Searching crystals of 5 elements for a target formation energy

The goal is to find, among 10 crystals of 5 elements, one with a formation energy of -3.33 eV/atom ± 0.10 eV/atom. Each candidate is calculated with MACE-MPA-0 in MACE.

The mean nearest-neighbour distance of each candidate is known from earlier calculations:

| candidate | structure | mean nearest-neighbour distance (Å) |
|---|---|---|
| ScAlGaBiO6 | R3 | 1.9977 |
| Ta2NbVC2N2 | P3m1 | 2.1946 |
| LaY3Ta2Nb2O16 | C2 | 1.9847 |
| CaLi4Ta4PbO14 | Cmmm | 2.0543 |
| MgZnCd2Te3Se | P1 | 2.6443 |
| LiLaZrTiO6 | P2/m | 2.0972 |
| AlGaIn2Sb2As2 | Fmm2 | 2.6071 |
| Mg2Pb4TeSe4S | Amm2 | 2.8037 |
| BaNaTiBiO6 | F-43m | 2.1802 |
| SrCaZrTiO6 | F-43m | 2.1523 |

In earlier results for crystals of 5 elements, the formation energy is mostly higher where the mean nearest-neighbour distance is larger. The search relies on this within these crystals.

Starting with ScAlGaBiO6, we obtain a formation energy of -2.47 eV/atom.

The result is above the target. We move to a smaller mean nearest-neighbour distance and try LaY3Ta2Nb2O16 (1.9847 Å), which gives -3.34 eV/atom.

With this result, the sought crystal is found and the search is complete.